Calculations with LDA in CP2K 2026.2 search 9 crystals of space group P-3m1 for a volume per atom of 12.0 Å³, within 0.7 Å³, one candidate at a time. The following table gives the known mean atomic mass of all candidates.

```
candidate    mean atomic mass (u)
YCd2Si2                     73.98
Ga2GeBi2Te7                126.94
Al2GaF9                     24.56
GaInSe2                     85.62
Ge2Bi2Te5                  133.47
GaInS2                      62.17
GaInTe2                    109.94
ScGaCu2O4                   38.22
MnZnTe2                     93.88
```

The choice follows a trend from earlier results for crystals of space group P-3m1: those with a higher mean atomic mass mostly have a larger volume per atom.

The search starts with MnZnTe2, whose volume per atom comes out at 22.5 Å³. To bring the result down, the next candidate is Al2GaF9, whose mean atomic mass of 24.56 u is lower. It gives 11.9 Å³. With this result, the search has found the crystal it looks for.